# Searching crystals that contain selenium for a given effective electron mass

The effective electron mass is to be 0.272 mₑ, within 0.004 mₑ, for one of 9 crystals that contain selenium. Candidates are calculated singly with HSE06, using VASP 6.6.1.

The following table lists the band gap for each candidate, taken from earlier calculations.

```
candidate             band gap (eV)
Mg3ZnTeSe2S (Amm2)              1.8
In4SeC2S (I-4)                  1.3
ZnIn2SeS3 (Cm)                  2.3
Ag2Se (Pn-3m)                   2.4
NaAlSe2 (I-42d)                 3.7
Li3NbTe3Se (R3m)                2.3
CdAg2SiSe2S2 (C2)               1.7
AlAuSeS (I2_12_12_1)            1.7
ZnBeTeSe (I-4m2)                2.5
```

Earlier results suggest that, for crystals that contain selenium, a larger band gap usually comes with a larger effective electron mass, so we choose accordingly.

Candidate 1 is CdAg2SiSe2S2, with an effective electron mass of 0.182 mₑ.

Below target, so the next candidate has a larger band gap. This is ZnIn2SeS3, at 2.3 eV, giving 0.193 mₑ.

The result is too low, so a crystal with a larger band gap comes next: Ag2Se, with a band gap of 2.4 eV. It gives 0.270 mₑ.

We have found the crystal matching 0.272 mₑ, after three runs.